The task is to find the strain along [001] under uniaxial stress at which the mean nearest-neighbour distance of Ga3AlAs4 (Amm2) reaches 2.4463 Å, within 0.0005 Å. PET-OMat-S+D3(BJ) calculations in UPET 0.3.1 provide the answer. We can run calculations only at -4.5, -3, -1.5 and 0 %.

We start at 0 % and obtain 2.4570 Å. The current result is too high, and stretching a crystal usually moves its atoms apart. The search therefore tries -3 % next and obtains 2.4495 Å. From the last two runs, a linear estimate gives about -4.3 %. The closest setting is -4.5 %, and it gives 2.4463 Å. That meets the target of 2.4463 Å within the tolerance, and the search stops.